## Choice of biaxial strain in the (110) plane for a target mean nearest-neighbour distance of Ti4NiRu5 (P4/mmm)

The mean nearest-neighbour distance of Ti4NiRu5 (P4/mmm) should reach 2.567 Å, within 0.002 Å. The biaxial strain in the (110) plane needed for this is found by PBEsol calculations in the unnamed plane-wave code. Results can be obtained for -1.5, -1, -0.5 and 0 %, but not for intermediate or other settings.

A first run at 0 % gives 2.594 Å.

The result so far is too high. The search continues on the side indicated by the fact that stretching a crystal usually moves its atoms apart, with -1 % giving 2.568 Å.

With the target of 2.567 Å met within tolerance, no further run is needed. The search took two runs.